Finding the biaxial strain in the (11-20) plane at which GaN (wurtzite) reaches a target band gap

The aim was to find the biaxial strain in the (11-20) plane that brings the band gap of GaN (wurtzite) to 2.8 eV, within a tolerance of 0.1 eV, on the basis of GLLB-SC calculations carried out in GPAW. Structural relaxation preceded these calculations and was done with LDA. Runs can be carried out only at 0, +1.2, +2.4 and +3.6 %, with no intermediate settings.

The search starts at 0 % with a result of 3.4 eV. With the first run placed at one end of the range of settings and its result too high, all remaining candidates lie on a single side. Among them, +2.4 % comes next, and it gives 2.9 eV. With this result inside the tolerance, the search stops, having taken two runs in total.